Problem: which of 11 crystals that contain tin has a minimum direct gap of 4.8 eV, within 0.1 eV? The minimum direct gap is calculated with HSE06@PBE in GPAW, one candidate at a time. The structures used here are those relaxed with PBEsol. For each candidate, the mean atomic mass is already available:

| candidate | mean atomic mass (u) |
|---|---|
| MgSn3O4 (Pm) | 55.55 |
| SnC (P3m1) | 65.36 |
| MgSnN2 (Pna2_1) | 42.76 |
| GeSnO4 (I4_1md) | 42.56 |
| CdSnO3 (R32) | 55.82 |
| Si7Sn (Cm) | 39.41 |
| Ge3Sn3Te3SeS2 (Cm) | 91.66 |
| In2GeSnO7 (Cm) | 48.45 |
| Si2Ge3SnN8 (C2) | 36.06 |
| CdHgSnSe2S2 (C2) | 93.40 |
| SiGe2SnO8 (P3) | 35.00 |

Within crystals that contain tin, earlier results show that candidates with a higher mean atomic mass mostly have a smaller minimum direct gap. The next candidate is chosen accordingly.

For SnC, the first candidate, the calculated minimum direct gap is 1.6 eV. Too low. Next is a crystal with a lower mean atomic mass, namely SiGe2SnO8 (35.00 u), which gives 4.8 eV. SiGe2SnO8 meets the target with 4.8 eV, after two runs.